Among 15 crystals that contain oxygen, which one has an elastic constant C12 of 91.3 GPa to within 3.0 GPa? We calculate the elastic constant C12 with CHGNet 0.3.0 in the chgnet package, taking one candidate at a time. We begin from the volume per atom of the candidates, taken from earlier calculations and given in the table that follows.

```
candidate                  volume per atom (Å³)
Hf2AgSbO6 (R3)                             15.2
BaNbO3 (cubic perovskite)                  14.3
CsGaRu2O6 (P4/mmm)                         13.5
Cu2O (Pn-3m)                               13.1
Sr2NbSnO6 (P4/mmm)                         13.8
Al2O3 (R-3c)                                8.8
SnSO (P2_13)                               16.2
Bi2TeO2 (I4/mmm)                           21.0
Sr2VGaO6 (Fm-3m)                           11.8
MgO (rock salt)                             9.6
La2YAlO6 (R-3)                             13.3
InAgMo2O8 (I-4)                            13.1
Hf2TiMoO8 (P-42m)                          10.9
MgCd2O3 (P3m1)                             15.5
In6MoO12 (R-3)                             12.8
```

We know from earlier results that, within crystals that contain oxygen, a larger volume per atom usually comes with a lower elastic constant C12, and we let this guide the choice.

1. Our first calculation is for Al2O3, and the result is 157.9 GPa.
2. The result lies above the target, and we therefore turn to a crystal with a larger volume per atom: Hf2AgSbO6, whose volume per atom is 15.2 Å³. It gives 77.8 GPa.
3. The linear estimate from the last two results is a volume per atom of about 14.1 Å³. Among the remaining crystals, BaNbO3, with 14.3 Å³, is nearest, and its value is 93.2 GPa.

This value lies within the tolerance of the target, so this crystal is the one we were looking for.